Finding a crystal with a given density of states near the Fermi level among crystals that contain tantalum

The search covers 11 crystals that contain tantalum, with the goal of a density of states near the Fermi level of 0.37 states/eV per atom within 0.03 states/eV per atom. One candidate at a time is calculated with rev-vdW-DF2, run in VASP. Previous calculations supply the mean nearest-neighbour distance of all candidates, as shown in the table below.

| candidate | structure | mean nearest-neighbour distance (Å) |
|---|---|---|
| TaNbTe3Se | P3m1 | 2.74 |
| Ta2PdSe6 | C2/m | 2.54 |
| TaWSe4 | P2/m | 2.57 |
| TaW2Se4S2 | P3m1 | 2.52 |
| TaNbTe2Se2 | P-6m2 | 2.71 |
| TaSi4Ge2C3 | P3m1 | 2.10 |
| TaSiSnC | P3m1 | 2.21 |
| TaRuTe4 | P2/m | 2.71 |
| Ta2WN3 | R32 | 2.21 |
| ZrTaSnSe6 | P3m1 | 2.68 |
| YTaSe4 | P-6m2 | 2.73 |

The search is guided by a trend seen in earlier results for crystals that contain tantalum, where a larger mean nearest-neighbour distance mostly comes with a higher density of states near the Fermi level. The first calculation, for TaW2Se4S2, yields a density of states near the Fermi level of 0.44 states/eV per atom. To bring the value down toward the target, we move to a smaller mean nearest-neighbour distance with TaSiSnC, whose mean nearest-neighbour distance is 2.21 Å. Its result is 0.76 states/eV per atom. Against the rule of thumb, TaSiSnC gave a value further from the target. The mean nearest-neighbour distance alone does not decide the outcome, and the search goes on. As the result exceeds the target, we turn to a crystal with a smaller mean nearest-neighbour distance, namely TaSi4Ge2C3 (2.10 Å), which yields 0.37 states/eV per atom. The result falls within the tolerance, so this crystal is the one sought, found after three runs.